Calculations with r2SCAN+D3(BJ)-ATM in the unnamed plane-wave code were used to determine the biaxial strain in the (100) plane at which TaNbV2O10 (Pm) attains a band gap of 1.941 eV, within 0.004 eV. The crystal structures used here had previously been relaxed with r2SCAN. Only the settings -2.4, -1.2, 0, +1.2 and +2.4 % are accessible in the present set of runs.

The first run, at 0 %, gives 2.046 eV. To establish a direction after this too-high value, we calculated at -1.2 %, obtaining 2.118 eV. A straight line through the last two runs reaches the target at about +1.7 %. The nearest available setting, +1.2 %, gives 1.951 eV. Because the previous step did not go far enough, the next run was at +2.4 %. It gives 1.940 eV. Since this result is within the tolerance, no further runs were needed. In total, the search took four runs.

The runs described above are listed below in the order in which they were performed.

| strain (%) | band gap (eV) |
|---|---|
| 0 | 2.046 |
| -1.2 | 2.118 |
| 1.2 | 1.951 |
| 2.4 | 1.940 |